Which of 13 crystals that contain oxygen has a Debye temperature of 515.78 K, within 8.00 K? The Debye temperature is calculated with SevenNet-l3i5 in SevenNet, one candidate at a time.

Each candidate's mean atomic mass is already available, as the table shows.

| candidate | structure | mean atomic mass (u) |
|---|---|---|
| Nb3SnPb2O9 | P4/mmm | 63.7 |
| Mg3GaInO6 | R3m | 32.1 |
| Ba2SrZr3O9 | P4/mmm | 52.0 |
| Gd4Lu3ScO12 | P-1 | 69.5 |
| MgSc4ZnO8 | F-43m | 28.4 |
| Ga3WMo2O12 | C2/m | 43.2 |
| LaSbO4 | Cmc2_1 | 54.1 |
| LuNbO4 | P2_1 | 55.3 |
| LiAlSn2O6 | R3 | 36.7 |
| MgCdGeSnO6 | R3 | 42.4 |
| MgHf2O5 | Cmcm | 57.7 |
| Hf2SiGeO8 | Pmmm | 48.8 |
| ZrGeO4 | Pmn2_1 | 38.0 |

Earlier results for crystals that contain oxygen show that those with a higher mean atomic mass mostly have a lower Debye temperature. This guides the choice. The search starts with Gd4Lu3ScO12, which gives 397.97 K. The result is below the target. We therefore turn to a crystal with a lower mean atomic mass, namely Hf2SiGeO8 (48.8 u), and obtain 592.57 K. From a straight line through the two latest results, we expect the target near a mean atomic mass of 57.0 u. The nearest remaining candidate is MgHf2O5, with 57.7 u, which gives 418.44 K. A straight line through the last two results puts the target at a mean atomic mass of about 52.7 u. Among the remaining candidates, Ba2SrZr3O9 comes nearest, with 52.0 u, and gives 521.12 K. Its value matches the target of 515.78 K within the tolerance, and the search stops after four runs.